### Number of layers as a handle on the band gap of PtS2 (CdI2 type)

At which number of layers does the band gap of PtS2 (CdI2 type) come to 1.14 eV, within 0.06 eV? Calculations with HSE06@PBE in GPAW answer this. Structures were not relaxed with the method used here but earlier, with rev-vdW-DF2. You may choose from 1, 2, 3 and 4 layers, and no other settings are possible.

The first run, at 4 layers, gives 1.00 eV. Since the starting setting was an extreme one and its result came out too low, the search can only move in one direction. Trying 2 layers gives 1.56 eV. The runs at 2 layers and 4 layers bracket the target. Between them, at 3 layers, the result is 1.15 eV. That is close enough to 1.14 eV to lie within the tolerance, so the search stops after three runs.